We search for the share of Si replaced by As that brings the lattice parameter c of Si5Ge3 (Pm) to 6.8357 Å ± 0.0020 Å. All runs use PET-OMat-S in UPET. Runs are possible only at 0, 5, 10 and 20 %.

First run: 5 %, giving 6.8222 Å. This is too low. One run does not show which way to go, so a second run is made at 20 %. It gives 6.8492 Å. A linear estimate from the last two runs puts the target near 12.5 %. We run at 10 %, the closest setting, and get 6.8343 Å. This lies within the tolerance. The search stops here, after three runs.